Finding the pressure that gives InAg3O2 (Cmme) a target change in volume per atom

At which pressure does the change in volume per atom of InAg3O2 (Cmme) come to -8.43 %, within 0.90 %? We answer this with PBEsol calculations in the unnamed code. Runs are available at 2, 4, 6 and 8 GPa and at no other setting.

Our first run uses 8 GPa and returns -15.00 %. Because the first run sits at an extreme setting and falls short of the target, every remaining candidate lies on one side of it. The next run uses 4 GPa and yields -10.10 %. The last two runs define a straight line that hits the target at about 2.6 GPa. We calculate at the nearest available setting, 2 GPa, which gives -5.64 %. Settings 2 GPa and 4 GPa are neighbours, and their results enclose the target of -8.43 %. Neither result lies within the tolerance, so the search stops without a match. The nearest result belongs to 4 GPa (-10.10 %), and a straight line between the two reaches -8.43 % at roughly 3.3 GPa.